Which of 15 crystals of three elements has a minimum direct gap of 9.081 eV, within 0.200 eV? The minimum direct gap is calculated one candidate at a time with HSE06+D3(BJ) in VASP 6.6.1. Structures were taken from an earlier relaxation with PBEsol. The candidates and their known mean atomic mass are listed here.

| candidate | mean atomic mass (u) |
|---|---|
| MgSiN2 (P3m1) | 20.1 |
| In2AsP (P3m1) | 83.9 |
| AlInO3 (R3c) | 38.0 |
| GaAl3As4 (P-43m) | 56.3 |
| CsKBr2 (P-3m1) | 83.0 |
| AlGa2N3 (P3m1) | 34.7 |
| Na3AsSe4 (I-43m) | 57.5 |
| AlBiO3 (R3c) | 56.8 |
| BeSO4 (I-4) | 17.5 |
| HgCdSe2 (P3m1) | 117.7 |
| CdAs2O6 (P-31m) | 39.8 |
| SrMg2N2 (P-3m1) | 32.8 |
| Mg2SeS (P3m1) | 39.9 |
| SrCaH4 (Pmc2_1) | 22.0 |
| CuBiS2 (Pnma) | 84.2 |

For crystals of three elements, a higher mean atomic mass mostly goes with a smaller minimum direct gap. The choice of candidate follows this. The first candidate is SrMg2N2. Its minimum direct gap comes out at 2.962 eV. The result falls short of the target. We move to BeSO4, with a lower mean atomic mass of 17.5 u, and get 9.210 eV. This meets the target of 9.081 eV. The search ends here.